Searching crystals of space group I4_1/a for a chosen volume per atom

This search runs through 13 crystals of space group I4_1/a, one WC calculation in SIESTA at a time, until a volume per atom of 12.7 Å³, within 0.6 Å³, turns up.

We already know the mean atomic mass for all candidates. Here are the values.

```json
[
  {"candidate": "BaMoSe4", "mean atomic mass (u)": 91.53},
  {"candidate": "HfTiO4", "mean atomic mass (u)": 48.39},
  {"candidate": "ZrTiO4", "mean atomic mass (u)": 33.85},
  {"candidate": "BiAsO4", "mean atomic mass (u)": 57.98},
  {"candidate": "NaReO4", "mean atomic mass (u)": 45.53},
  {"candidate": "BaMoO4", "mean atomic mass (u)": 49.55},
  {"candidate": "LiYF4", "mean atomic mass (u)": 28.64},
  {"candidate": "AgReO4", "mean atomic mass (u)": 59.68},
  {"candidate": "MgCu2O4", "mean atomic mass (u)": 30.77},
  {"candidate": "Li4AsH", "mean atomic mass (u)": 17.28},
  {"candidate": "SbAsO4", "mean atomic mass (u)": 43.45},
  {"candidate": "AgS4Br", "mean atomic mass (u)": 52.67},
  {"candidate": "WPbO4", "mean atomic mass (u)": 75.84}
]
```

In earlier results for crystals of space group I4_1/a, candidates whose mean atomic mass is higher mostly have a volume per atom that is larger. This guides which one the search tries. The first candidate is BaMoO4, and its volume per atom comes out at 16.3 Å³. That is too high, so we pick a crystal with a lower mean atomic mass: ZrTiO4, with 33.85 u. It gives 10.7 Å³. On a straight line, the target sits at a mean atomic mass around 39.46 u. We pick SbAsO4, whose mean atomic mass of 43.45 u comes closest, and obtain 12.3 Å³. That matches the target of 12.7 Å³, and the search ends after three runs.